Calculations with CHGNet 0.3.0 in the chgnet package are used to find the shear strain between [100] and [010] at which the mean nearest-neighbour distance of In6Ni5Ag (Pmmm) equals 2.625 Å to within 0.001 Å. Within this work, runs are possible at 0, +1.5, +3 and +4.5 % and at no other settings.

The first run, at 0 %, gives 2.631 Å. A value that is too high at an end of the range leaves just one direction to go. So the search moves to +3 %. This run gives 2.619 Å. Drawing a straight line through the last two results puts the target at about +1.5 %, so the next run is at +1.5 %, the nearest setting available. It gives 2.625 Å. This is within the tolerance, so the search ends here.

The complete set of runs, arranged in the order in which they were made, is given in the table that follows.

```
strain (%)  mean nearest-neighbour distance (Å)
0                                         2.631
3                                         2.619
1.5                                       2.625
```